**Screening films with (10-10) faces for a target ionisation energy**

Among 14 films with (10-10) faces, one with an ionisation energy of 6.334 eV ± 0.100 eV is sought. Each candidate is calculated in turn, using PBEsol in VASP 6.6.1. The table below lists the band gap of every candidate, taken from earlier calculations.

| candidate | crystal structure | film | band gap (eV) |
|---|---|---|---|
| SiGe(10-10) | wurtzite | 16.9 Å, H-capped | 0.55 |
| CdTe(10-10) | P3_121 | 9.1 Å | 0.59 |
| Zn2SeS(10-10) | P6_3mc | 16.8 Å | 1.50 |
| MgS(10-10) | wurtzite | 3.5 Å | 3.59 |
| Cs2MgCdBr6(10-10) | P-3m1 | 19.7 Å | 3.31 |
| AlInO3(10-10) | P6_3/mmc | 11.3 Å | 1.29 |
| GaN(10-10) | – | 8 Å, Ga at the surface | 1.64 |
| Sc2GaInO6(10-10) | P-3m1 | 8.7 Å | 2.03 |
| In3Sb2P(10-10) | – | 12 Å, P at the surface | 0.38 |
| InAs(10-10) | wurtzite | 11.2 Å | 0.57 |
| Sr4Se3S(10-10) | R-3m | 6.3 Å | 1.07 |
| CaMg3Zn2O6(10-10) | – | 10 Å, Ca at the surface | 0.61 |
| CaLiP(10-10) | P-62m | 12.0 Å | 0.98 |
| LiSbTe2(10-10) | P-3m1 | 7.4 Å | 0.93 |

Earlier results for films with (10-10) faces show that those with a larger band gap mostly have a higher ionisation energy. This guides the choice of candidates. CaLiP(10-10) is calculated first: 2.890 eV. That is too low. Next comes a crystal with a larger band gap: MgS(10-10), at 3.59 eV. It gives 6.404 eV. With a target of 6.334 eV, this crystal meets the criterion, and no further crystals are needed.